The target is a volume per atom of 14.8 Å³, with a tolerance of 0.1 Å³. We compute candidates from 12 crystals of space group Pm that contain germanium one after the other, using PET-OMat-S in UPET. Each candidate comes with a known mean atomic mass, as listed here:

| candidate | mean atomic mass (u) |
|---|---|
| InGeSnSb3Te8 | 121 |
| Ni5Pd3Si2Ge6 | 69 |
| Ge3SnC4 | 48 |
| GeSn5N8 | 56 |
| Co3Mo3Si2GeSn | 71 |
| Co2Ag2SiGe3 | 72 |
| HfGe5N8 | 47 |
| CoPd4PtSiGe2 | 95 |
| Ti2PdPtGe4 | 86 |
| Co2Ni2SiGe3 | 60 |
| Ni2PtRuSi2Ge2 | 77 |
| NbV3Si3Ge | 50 |

Earlier results for crystals of space group Pm that contain germanium show that those with a higher mean atomic mass mostly have a larger volume per atom. This guides the choice of the next candidate.

For NbV3Si3Ge, the first candidate, we obtain a volume per atom of 14.4 Å³. This is too low, so we take a crystal with a higher mean atomic mass next: Co2Ni2SiGe3, whose mean atomic mass is 60 u. It gives 13.1 Å³. With Co2Ni2SiGe3 we move away from the target despite its mean atomic mass. We keep searching. To raise the result, we pick Co3Mo3Si2GeSn, whose mean atomic mass is higher at 71 u. The calculation gives 14.8 Å³. With its value inside the tolerance around the target of 14.8 Å³, this crystal completes the search after three runs.